The question here is which strain along [010] under uniaxial stress brings the mean nearest-neighbour distance of ScAlGaInO6 (Cm) to 1.9244 Å, within 0.0005 Å. We answer it with PBEsol calculations in Quantum ESPRESSO. Results can be obtained for -1.5, 0, +1.5 and +3 % and nothing in between.

The first run, at 0 %, gives 1.9182 Å.

With the current value too low, we can use a simple physical fact. Stretching a crystal usually moves its atoms apart. Following this, the search moves to +3 % and obtains 1.9243 Å. That is within the tolerance, so the search ends here after two runs.